The strain along [1-100] under uniaxial stress at which the transverse strain of Pd3P2S8 (P-3m1) reaches 0.59 %, within 0.06 %, was determined by calculations with PET-MAD-S 1.6+D3(BJ) in UPET 0.3.1. No runs can be made at settings other than -3, -1.5, +1.5 and +3 %.

A value of -0.27 % was obtained from the first run, at +1.5 %. So far the value is too low. The next setting, -3 %, was picked on the side indicated by the fact that a crystal that is stretched in one direction usually shrinks across it, and it gave 0.59 %. This agrees with the target of 0.59 % within the tolerance. In total, two runs were made.